### Comparing crystals of four elements against a target formation energy

Among 10 crystals of four elements, we look for one with a formation energy of −0.786 eV/atom, within 0.090 eV/atom, calculating each candidate separately with PBE in GPAW 26.7.0. The mean nearest-neighbour distance of each candidate is known from earlier calculations and is listed below.

```
candidate     structure  mean nearest-neighbour distance (Å)
BaSr2Ru3O9         Cmmm                               2.1443
Cs2Zn2Br3Cl3      P-6m2                               2.8049
GeBi2Te2Se2        Imm2                               2.7750
TiGe2SnO6        P4/mmm                               2.1231
RbKMn2F6          Fm-3m                               2.3219
Zr2ZnInNi          Cmmm                               2.6320
CaMoSnO6           P312                               2.0091
LaYAl2O6            R32                               2.0058
VW3Si7Ge           I4mm                               2.5909
CaSnSeO2           Amm2                               2.3479
```

For crystals of four elements, earlier results suggest that the mean nearest-neighbour distance and the formation energy tend to rise together. Candidates with a larger mean nearest-neighbour distance are therefore expected to have a higher formation energy. We start with GeBi2Te2Se2, which gives −0.156 eV/atom. Since the value is too high, we turn to VW3Si7Ge, with a smaller mean nearest-neighbour distance of 2.5909 Å. The result is −0.302 eV/atom. The result lies above the target. The next candidate therefore has a smaller mean nearest-neighbour distance: CaSnSeO2, at 2.3479 Å, which gives −1.425 eV/atom. The search ends here without a match. From the results so far and the rule that guided the search, the wanted crystal should have a mean nearest-neighbour distance between 2.3479 Å and 2.5909 Å, but none of the untried candidates falls in that range. The closest result came from VW3Si7Ge, at −0.302 eV/atom.